The ionisation energy of 10 sheets that contain zirconium is calculated one candidate at a time, with PBE+D3(BJ) in GPAW 26.7.0, until one reaches 7.9 eV within 0.1 eV. Earlier calculations provide the band gap listed below for each candidate.

| candidate | form | band gap (eV) |
|---|---|---|
| ZrS2 | parallel, S over a deeper S | 1.0 |
| ZrMo2O8 | 3 layers | 3.1 |
| ZrHf3S8 | 2 layers | 1.1 |
| Zr2HfS6 | 2 layers | 1.0 |
| ZrBrN | turned 180°, Br over Br | 1.6 |
| Zr2PtSnS8 | 2 layers | 1.1 |
| ZrHf2SeS5 | single layer | 0.9 |
| ZrHfTiSe6 | single layer | 0.0 |
| ZrV2H2O6 | single layer | 2.8 |
| ZrSn3S8 | 2 layers | 0.7 |

For sheets that contain zirconium, earlier results link a larger band gap to a higher ionisation energy in most cases. The choice follows this rule.

First candidate: ZrMo2O8. Its ionisation energy comes out as 8.8 eV. Too high. Next is a crystal with a smaller band gap: ZrV2H2O6, at 2.8 eV. It gives 7.8 eV. That is close enough to the target, and this crystal is the one looked for.